The aim here is a formation energy of −0.508 eV/atom for Cd4TeSe3 (Pmm2), to within 0.005 eV/atom, by adjusting the share of Se replaced by S. Each trial is a calculation with LDA in CP2K 2026.2. Only the following settings can be computed: 0, 33.3, 66.7 and 100 %.

Starting at 100 %, the calculation returns −0.572 eV/atom. The first run already used a setting at one end of the available range, and its result came out too low. That leaves only settings on one side to try, so the next run uses 33.3 %. It gives −0.509 eV/atom. That result lies within the tolerance, and the search ends here, after two runs.